The question here is which of 16 films that contain silicon has a work function of 4.944 eV, within 0.050 eV. We calculate the work function for one candidate at a time, using r2SCAN in VASP. The table below gives the mean nearest-neighbour distance for each candidate, taken from earlier calculations.

| candidate | crystal structure | film | mean nearest-neighbour distance (Å) |
|---|---|---|---|
| Ni2PtSi4(11-20) | R-3m | 3.7 Å | 2.265 |
| CoNiSi2(010) | Pmn2_1 | 5.2 Å | 2.252 |
| TiTaSi2Ge2(110) | F222 | 4.2 Å | 2.561 |
| MoSiGe(010) | Fdd2 | 11.0 Å | 2.497 |
| VWSi4(110) | C2/m | 8.8 Å | 2.509 |
| SrAlSi(11-20) | P-6m2 | 8.5 Å | 2.731 |
| TiSiGe(001) | P2/c | 8.4 Å | 2.482 |
| Si7C(100) | C2/m | 3.7 Å | 2.147 |
| NiPtSiGe(010) | P2_1/m | 7.1 Å | 2.310 |
| PtSi(001) | Pnma | 8.9 Å | 2.397 |
| ZrCuSiAs(100) | P4/nmm | 3.6 Å | 2.471 |
| HfCoNiSi2(010) | C2/m | 7.4 Å | 2.320 |
| TiWSi2(100) | Pmn2_1 | 4.0 Å | 2.505 |
| WSiC2(11-20) | R3m | 9.3 Å | 1.896 |
| LaSi(001) | Pnma | 9.0 Å | 2.777 |
| CoNiSi4(100) | Pmmn | 5.6 Å | 2.290 |

In films that contain silicon, as earlier results show, the work function mostly decreases as the mean nearest-neighbour distance becomes larger. This served as our guide in the search.

We start with TiSiGe(001), which gives 4.378 eV. The last result falls short, so we go to CoNiSi2(010), where the mean nearest-neighbour distance is smaller (2.252 Å). The calculation gives 5.040 eV. The next candidate is chosen with a straight line through the last two results, which meets the target at a mean nearest-neighbour distance of about 2.285 Å. This is closest to CoNiSi4(100) (2.290 Å), which gives 4.979 eV. This crystal is the one the search was after. Finding it took three runs in total.